The question: at which biaxial strain in the (11-20) plane does the volume per atom of Sc5PN4 (R-3m) reach 13.184 Å³, within 0.040 Å³? We answer it with PBE calculations in the unnamed plane-wave code. Runs are possible only at 0, +1.5, +3 and +4.5 %.

We start at 0 %. The result is 12.687 Å³.

The value so far is too low. Since stretching a crystal usually gives it more volume, the next setting is +3 %. It gives 13.202 Å³. That is close enough to 13.184 Å³. We stop here.